Which of 8 films that contain scandium has an electron affinity of 3.9 eV, within 0.1 eV? We compute the electron affinity one candidate at a time with rev-vdW-DF2 in CP2K. All crystal structures had been relaxed with PBEsol before these calculations.

Below are the band gaps of the candidates, as found in earlier calculations.

```
candidate	crystal structure	film	band gap (eV)
CaScTlN2(11-20)	R3m	6.8 Å	1.26
MgScSe2I(100)	I-4m2	8.5 Å	0.75
ScInN2(010)	Cm	8.9 Å	1.22
Sc2InN3(10-10)	P-3m1	11.2 Å	0.20
ScAlN2(010)	Cm	15.4 Å	1.88
Sc3In2N5(100)	C2/m	18.6 Å	0.18
Sc4InN5(001)	I4/m	4.5 Å	1.50
ScCuSe2(110)	I-42d	4.0 Å	1.72
```

Among films that contain scandium, a larger band gap has mostly gone with a smaller electron affinity in earlier results. The choice follows this.

1. Starting with ScInN2(010), the electron affinity comes out as 3.5 eV.
2. Too low. Next is Sc2InN3(10-10), with the smaller band gap of 0.20 eV, giving 3.7 eV.
3. Below the target, hence Sc3In2N5(100) next, whose band gap of 0.18 eV is smaller. Result: 3.9 eV.

This lies close enough to the target of 3.9 eV, which makes this crystal the answer.